# Search over pressure for the target mean nearest-neighbour distance of MgSe (rock salt)

For MgSe (rock salt), we vary the pressure and calculate the mean nearest-neighbour distance with PBEsol in CP2K until it meets 2.739 Å, within 0.004 Å. Only the settings 0, 1.5, 3, 4.5 and 6 GPa are available for runs.

We start at 0 GPa and obtain 2.761 Å. The value so far is too high. Since pressure usually brings the atoms closer together, the search moves to 3 GPa, which gives 2.721 Å. A straight line through the two latest results meets the target near 1.7 GPa, so the next run uses 1.5 GPa and returns 2.740 Å. This value falls within the tolerance, and the search concludes.

The table below lists all runs described above in the order in which they were made.

```
pressure (GPa)	mean nearest-neighbour distance (Å)
0	2.761
3	2.721
1.5	2.740
```